**Which of the crystals of space group Pm reaches a target minimum optical phonon frequency**

Candidates from a set of 13 crystals of space group Pm are calculated one at a time with PET-OMat-S in UPET, until one shows a minimum optical phonon frequency of 192 cm⁻¹ within 3 cm⁻¹.

Earlier calculations report the bulk modulus of all candidates, and the table below summarises these values.

| candidate | bulk modulus (GPa) |
|---|---|
| Pd3PtGe4 | 125.6 |
| CoPt2RuSi4 | 186.8 |
| PdPt3SiGe3 | 142.3 |
| TaNiIr2Si4 | 164.8 |
| CoNi2RuGe4 | 149.9 |
| Mn3PtIrMo3 | 239.2 |
| Cu3Ag7Pd2Sn4 | 85.3 |
| HfNiPd2Si4 | 134.8 |
| Hf2NbNiSi4 | 126.2 |
| NiPd2IrSi4 | 162.9 |
| Co8Si7Ge | 176.1 |
| Nb3Ir3Si2GeSn | 170.8 |
| Fe3NiB4 | 257.9 |

We rely on earlier results for crystals of space group Pm, in which a higher bulk modulus mostly accompanies a higher minimum optical phonon frequency, to select among the candidates.

A first calculation for PdPt3SiGe3 gives 32 cm⁻¹. The value falls short of the target, and we choose Fe3NiB4, whose bulk modulus is higher at 257.9 GPa. It gives 193 cm⁻¹. This crystal therefore matches the target of 192 cm⁻¹, and the search stops after two runs.